## Target in-plane stress for In2SbAsTe5Se (Pm): search over biaxial strain in the (001) plane

At which biaxial strain in the (001) plane does the in-plane stress of In2SbAsTe5Se (Pm) reach 0.6 GPa, within 0.1 GPa? Calculations with PBE+D3(BJ) in VASP 6.6.1 answer this. Each run must use one of the following settings: -2, -1, +1 and +2 %.

A first run at +2 % yields 1.2 GPa.

So far the value is too high. Given that more stretching needs more tensile stress, +1 % is run next and produces 0.6 GPa.

With this result inside the tolerance, the search for 0.6 GPa is complete.